**Which of the crystals of three elements has the wanted elastic constant C13?**

We search 10 crystals of three elements for an elastic constant C13 of 168 GPa, within 4 GPa, using PET-OMat-S calculations in UPET, one candidate after another.

From earlier calculations, the volume per atom is already known for each candidate:

<table>
<tr><th>candidate</th><th>volume per atom (Å³)</th></tr>
<tr><td>TiNbCu3 (I4mm)</td><td>14.2</td></tr>
<tr><td>InCo2Ni (I4/mmm)</td><td>13.1</td></tr>
<tr><td>In3As2P (P3m1)</td><td>28.6</td></tr>
<tr><td>GaAlP2 (R3m)</td><td>20.9</td></tr>
<tr><td>VGaSb (P3_112)</td><td>17.2</td></tr>
<tr><td>Ti2Nb3Ge3 (P6_3/mcm)</td><td>16.4</td></tr>
<tr><td>Mg7Te5Se2 (R3m)</td><td>32.3</td></tr>
<tr><td>Mn4Ni5Pt (P4/mmm)</td><td>12.4</td></tr>
<tr><td>Al4Ni3Ag (P4/mmm)</td><td>13.1</td></tr>
<tr><td>Hg2SeS (R-3m)</td><td>23.1</td></tr>
</table>

In earlier results for crystals of three elements, crystals with a larger volume per atom mostly show a lower elastic constant C13. That is the rule used here to select candidates.

1. Starting with Ti2Nb3Ge3, the result is 59 GPa.
2. Too low. A smaller volume per atom is needed, so Mn4Ni5Pt (12.4 Å³) is next, giving 168 GPa.

The search among the candidates therefore ends with this crystal, whose result lies within the tolerance.